A sequence of runs with r2SCAN in VASP is carried out to identify the biaxial strain in the (0001) plane at which the density of Zn4TeSe2S (P3m1) equals 5.06 g/cm³ within 0.01 g/cm³. The settings considered here are restricted to 0, +0.8, +1.6 and +2.4 %.

At 0 %, a value of 5.16 g/cm³ is obtained. It is known that stretching a crystal usually lowers its density. With the current value too high, the calculation was therefore repeated at +1.6 %, which yielded 5.04 g/cm³. Since the target is bracketed by the runs at 0 % and +1.6 %, an intermediate setting, +0.8 %, is chosen. It yields 5.09 g/cm³. Between the neighbouring settings +0.8 % and +1.6 %, the computed values pass the target of 5.06 g/cm³, but neither is within the tolerance. The smallest deviation is found for +1.6 %, at 5.04 g/cm³. Interpolating linearly between the two gives an estimate of about +1.28 % for the target.